This protocol describes a search through 11 crystals that contain scandium for a Debye temperature of 446 K, within 10 K. The candidates are calculated one by one with MACE at the MACE-MPA-0 level.

For every candidate, the mean atomic mass is known beforehand. It is given in the following table.

| candidate | mean atomic mass (u) |
|---|---|
| ScAsO4 (I4_1/a) | 31 |
| YScNb2O8 (P2) | 37 |
| LiScPb2O6 (P-31m) | 56 |
| Sc3BBi (Pm-3m) | 71 |
| MgScGaO4 (Imma) | 29 |
| Y3Sc2InN6 (C2/m) | 46 |
| LaScTa2O8 (P2) | 56 |
| LaScCO (R3m) | 53 |
| ScGaIn6O12 (R3) | 50 |
| ScCuTe2 (P3m1) | 91 |
| ScTaO4 (P2/c) | 48 |

Previous results for crystals that contain scandium suggest a rule we can use here: a higher mean atomic mass mostly comes with a lower Debye temperature. We pick candidates accordingly.

1. For MgScGaO4, the first candidate, the Debye temperature is 609 K.
2. Too high. The next candidate should have a higher mean atomic mass, so we take LaScCO, whose mean atomic mass is 53 u. Result: 439 K.

This value matches the target of 446 K, so the crystal is the one sought, and we stop here.